**Finding the pressure that gives YAlInN3 (Imm2) a desired mean nearest-neighbour distance**

This section seeks the pressure at which YAlInN3 (Imm2) attains a mean nearest-neighbour distance of 2.1475 Å, to within 0.0020 Å, using PET-OMAD-S as implemented in UPET. Calculations are available only at 0, 4, 8 and 16 GPa, so the answer can be given only in terms of these settings.

A first calculation at 0 GPa gives a value of 2.1732 Å.

The present value is too high. Given that pressure usually brings the atoms closer together, the appropriate step is towards 4 GPa, and the run at that setting returned 2.1597 Å.

The last two runs, joined by a straight line, suggest that the target lies at about 7.6 GPa. The next run therefore uses 8 GPa, the nearest setting available, and gives 2.1475 Å.

No further calculation is required, as this result already lies within the tolerance.